Among 15 crystals that contain arsenic, one with a bulk modulus of 80.09 GPa, within 2.00 GPa, is wanted. The calculations are done with PET-MAD-S 1.6+D3(BJ) in UPET, candidate by candidate.

Earlier calculations give the formation energy for every candidate, as shown in the following table.

| candidate | structure | formation energy (eV/atom) |
|---|---|---|
| AlGaIn2As2P2 | Fmm2 | -0.441 |
| Cd2SiGeAs4 | I-4 | -0.167 |
| Al7InAs2P6 | C2 | -0.635 |
| In6Sb2As3P | Pmm2 | -0.294 |
| GaIn4As5 | Imm2 | -0.373 |
| Ga2In2Sb2AsP | P1 | -0.283 |
| Al6SbAsP4 | Pm | -0.571 |
| Al3As2P | P3m1 | -0.632 |
| AsPTe3 | P2/m | 0.080 |
| GaInAs2 | Amm2 | -0.388 |
| WAsBr | P6_3mc | -0.176 |
| Al3AsP2 | Cm | -0.666 |
| LiAsH6 | R-3 | 0.310 |
| Al2BAsP2 | I-4m2 | -0.333 |
| In4AsP3 | Pm | -0.353 |

Among crystals that contain arsenic, earlier results suggest that the bulk modulus is mostly lower when the formation energy is higher. The search makes use of this trend.

1. For Al3As2P, the first candidate, the calculated bulk modulus is 73.48 GPa.
2. The value falls short of the target, so we go to a lower formation energy. For Al3AsP2 (formation energy -0.666 eV/atom), the result is 79.16 GPa.

The search ends here, as this crystal matches what we were looking for.